Which of the crystals that contain phosphorus has the wanted longitudinal speed of sound

Out of 11 crystals that contain phosphorus, I wanted one whose longitudinal speed of sound came to 6.14 km/s within 0.10 km/s. I ran PBEsol calculations in Quantum ESPRESSO, one candidate after another.

The table below gives the known mean atomic mass of each candidate.

| candidate | structure | mean atomic mass (u) |
|---|---|---|
| CdP2O6 | P-31m | 30.04 |
| Ga2PN | P-4m2 | 46.11 |
| Al3AsP2 | P3m1 | 36.30 |
| InBP2 | R3m | 46.89 |
| AlInSbP | P3m1 | 73.63 |
| La4P3Te | Pm-3m | 97.02 |
| Ga3As2P | P3m1 | 65.00 |
| CaRu2P2 | I4/mmm | 60.83 |
| Al4As3P | Cm | 45.46 |
| Al4PN3 | R3m | 22.62 |
| Al2PN | R-3m | 24.74 |

Earlier results for crystals that contain phosphorus showed that those with a higher mean atomic mass mostly had a lower longitudinal speed of sound, so I used that to guide the choice. The first candidate was Ga3As2P, and its longitudinal speed of sound came out as 5.27 km/s. That was too low, so I took a crystal with a lower mean atomic mass next: InBP2, with a mean atomic mass of 46.89 u. It gave 5.73 km/s. Joining the last two results with a straight line gave about 30.75 u for the mean atomic mass needed. I picked CdP2O6 (30.04 u), the nearest one left, and got 7.62 km/s. A linear estimate from the previous two results put the target at a mean atomic mass near 43.23 u. Next was Al4As3P, whose mean atomic mass of 45.46 u was the closest left, and it came out at 6.15 km/s. Since that was close enough to 6.14 km/s, this crystal was the one sought.